I want to find the biaxial strain in the (110) plane at which the in-plane stress of CdO (zinc blende) reaches 1.2 GPa, within 0.2 GPa, using PBE calculations in Quantum ESPRESSO. I can only run the calculations at -2, -1, +1 and +2 %.

At +2 % the result is 2.3 GPa. The current value is too high, and more stretching needs more tensile stress. That points me to -1 %, which came out at -1.1 GPa.

Drawing a straight line through the last two points puts the target near +1.0 %. At +1 %, the nearest available, the result is 1.1 GPa. Good enough: the result is within tolerance, and I made three runs in total.